Search for a chosen elastic constant C11 among crystals that contain phosphorus

Calculations with PET-OMat-S+D3(BJ) in UPET 0.3.1 search 15 crystals that contain phosphorus for an elastic constant C11 of 89.14 GPa, within 4.00 GPa. One candidate is calculated at a time. The table lists the candidates with their mean nearest-neighbour distance. The values come from earlier calculations.

```
candidate,structure,mean nearest-neighbour distance (Å)
Al2InAs2P,I-4m2,2.452
Mg2PBr,R3m,2.482
Al4As3P,R3m,2.417
CaMg2BiP,P3m1,2.737
Al4GaInP6,P3m1,2.368
Ga4InAs4P,I-4,2.437
AlP,zinc blende,2.361
Al4GaP5,R3m,2.359
BaNb2P2O11,R-3m,1.742
Al4AsP3,R3m,2.370
InP,zinc blende,2.551
In2SbP,P3m1,2.634
Al2AsP,R3m,2.385
Ga4Sb2AsP,P-4m2,2.498
Rb4CdAsP,R3m,3.028
```

Earlier results for crystals that contain phosphorus show that those with a larger mean nearest-neighbour distance mostly have a lower elastic constant C11. This trend guided the choice of candidates.

Al4GaP5 is calculated first. Its elastic constant C11 comes out as 160.50 GPa. This is too high. A crystal with a larger mean nearest-neighbour distance is next. This is CaMg2BiP, with a mean nearest-neighbour distance of 2.737 Å. It gives 90.11 GPa. This crystal is therefore the one sought.